Question: at which shear strain between [1-100] and [11-20] does the band gap of Al3GaO6 (R3) reach 4.512 eV, within 0.008 eV? Calculations with PBE+D3 in VASP 6.6.1 answer it. The crystal structures come from an earlier relaxation with PBE. Runs are possible only at 0, +2.25, +4.5 and +6.75 %.

Starting at 0 %, the calculation returns 4.547 eV. The first run sits at an end of the available range, and its value is too high. This leaves settings on one side only. The next run uses +2.25 % and gives 4.512 eV. With this result inside the tolerance, the search ends. It takes two runs in all.